### A screen of point defects in crystals that contain silicon by maximum gap near the Fermi level

Among 10 point defects in crystals that contain silicon, we seek one whose maximum gap near the Fermi level is 0.4 eV within 0.1 eV, calculating candidates one by one with PBE in VASP.

The table below lists the distance to the site's neighbours of every candidate, taken from earlier calculations.

```
candidate	crystal structure	defect	mean distance to neighbours (Å)
Si3GeSn2N8	Pm	Bi-doped, cell of 28 atoms	2.1615
Si7Ge	R3m	Ga-doped, cell of 32 atoms	2.4035
SnSiO4	Cmmm	12.5% Ga	2.0098
Ge2SiN4	I-42d	S-doped, cell of 28 atoms	2.2527
ZrSiC2	P3m1	Bi-doped, cell of 36 atoms	2.3213
HfSi2SnO8	I-4m2	Sb-doped, cell of 48 atoms	2.2552
HfSiO4	Cmmm	Y-doped, cell of 24 atoms	2.1993
SiGeO4	Cmmm	Pd-doped, cell of 24 atoms	1.9735
Li2Si2O5	Ccc2	B-doped, cell of 36 atoms	1.4815
LuNbSi2O8	I-4m2	Ge-doped, cell of 48 atoms	1.7603
```

For point defects in crystals that contain silicon, earlier results link a larger distance to the site's neighbours with a smaller maximum gap near the Fermi level in most cases, which indicates where to look next. The first candidate is Sb-doped HfSi2SnO8, with a maximum gap near the Fermi level of 1.3 eV. Since the result exceeds the target, the next choice is Ga-doped Si7Ge, whose distance to the site's neighbours of 2.4035 Å is larger. It yields 0.4 eV. This is the crystal that matches 0.4 eV, found after two runs.